This section searches for the share of S replaced by Cl that brings the distance to the site's neighbours of Li2S (antifluorite) to 2.6284 Å, within 0.0002 Å. All runs use r2SCAN in the unnamed plane-wave code. The calculations are possible at 0, 5, 7.69 and 12.5 % and at no other setting.

The search starts at 12.5 %, where the result is 2.6290 Å. I start at one end of the range, and the result is too high. This leaves settings on one side only. With 7.69 %, the value becomes 2.6280 Å. The search ends here without a setting that works. Between 7.69 % and 12.5 % the result crosses 2.6284 Å, but both values fall outside the tolerance. Of the two, 7.69 % comes closest with 2.6280 Å. A straight line between them hits the target at roughly 9.6 %.